The task is to find the biaxial strain in the (100) plane at which the volume per atom of Ba4BiAs (Cmcm) reaches 42.91 Å³, within 0.07 Å³. PBE calculations in Quantum ESPRESSO provide the answer. The setup permits calculations at 0, +0.75, +1.5 and +2.25 % and at no other settings.

A first calculation at 0 % returns 42.47 Å³.
The current result is too low, and stretching a crystal usually gives it more volume. The search therefore tries +0.75 % next and obtains 42.95 Å³.
This is close enough to 42.91 Å³ to meet the tolerance, so no further runs follow.
Between the calculated points, the value reaches exactly 42.91 Å³ at roughly +0.687 %.